Finding a crystal with a target ionisation energy among films that contain antimony

Using the unnamed code at the LDA level, I search 10 films that contain antimony for an ionisation energy of 4.94 eV, with a tolerance of 0.04 eV, calculating one candidate at a time. The mean nearest-neighbour distance of each candidate is known from earlier calculations and is listed in the table below.

```
candidate         crystal structure                     film  mean nearest-neighbour distance (Å)
InSb(110)               zinc blende                    4.6 Å                                2.752
Li3Sb(11-20)               P6_3/mmc                    9.1 Å                                2.617
Ga2SbAs(110)                      –   9 Å, As at the surface                                2.495
Ga2SbP(11-20)                     –    8 Å, P at the surface                                2.390
Al2InBSb4(11-20)                R3m                   10.5 Å                                2.497
In3Sb2P(110)                      –   14 Å, P at the surface                                2.669
GaSb(110)               zinc blende                   17.1 Å                                2.611
In3Sb2As(110)                     –  14 Å, As at the surface                                2.710
GaInSbAs(11-20)                 R3m                    4.3 Å                                2.495
K3Sb(110)                     Fm-3m                   11.6 Å                                3.429
```

Among films that contain antimony, a larger mean nearest-neighbour distance has mostly gone with a lower ionisation energy in earlier results, and I rely on this to choose among the candidates. I start with Al2InBSb4(11-20), whose ionisation energy comes out as 4.74 eV. With the result below the target, I move to Ga2SbP(11-20), whose mean nearest-neighbour distance of 2.390 Å is smaller. The calculation gives 5.44 eV. The result exceeds the target. I therefore choose Ga2SbAs(110), whose mean nearest-neighbour distance is larger at 2.495 Å, and obtain 4.91 eV. The value agrees with 4.94 eV within the tolerance, so this crystal is the answer to the search.